At which share of Co replaced by Ir does the lattice parameter a of CoSn (P6/mmm) reach 5.29 Å, within 0.02 Å? PET-OMat-S calculations in UPET 0.3.1 are used to find out. No settings other than 0, 33.3, 66.7 and 100 % can be run.

At 33.3 %, the first calculation yields 5.40 Å. The result is above the target. A run at 0 % shows which way to move, giving 5.29 Å. With the result this close to 5.29 Å, within the tolerance, no further runs are needed. The search took two runs.